Solving for strain along [0001] under uniaxial stress at a prescribed volume per atom of BaAlGeH (P3m1)

Target: a volume per atom of 20.311 Å³ within 0.010 Å³ for BaAlGeH (P3m1). Variable: strain along [0001] under uniaxial stress. Calculations: LDA, Quantum ESPRESSO. The admissible settings are 0, +0.5, +1 and +1.5 %, and no others.

Run 1 (0 %): 20.097 Å³. The value is too low. Given that stretching a crystal usually gives it more volume, the appropriate next setting is +0.5 %. The run with +0.5 % gives 20.164 Å³. The last two runs, joined by a straight line, put the target near +1.60 %. Run at +1.5 %, the closest available: 20.307 Å³. The target is 20.311 Å³, and this result is within the tolerance. Total: three runs.

All runs described above are listed below in the order in which they were made.

| strain (%) | volume per atom (Å³) |
|---|---|
| 0 | 20.097 |
| 0.5 | 20.164 |
| 1.5 | 20.307 |